This report covers a search for the biaxial strain in the (0001) plane that gives Hf8Al4CN3 (P-3m1) a mean nearest-neighbour distance of 2.435 Å within 0.002 Å, based on SevenNet-l3i5 calculations in SevenNet 0.13.0. No settings other than 0, +1.5, +3 and +4.5 % can be run.

The initial calculation is made at 0 % and returns 2.424 Å. Status: the value is too low. It is known that stretching a crystal usually moves its atoms apart. Setting +1.5 % lies on the side this indicates, and its result is 2.434 Å. This agrees with the target within tolerance, which ends the search.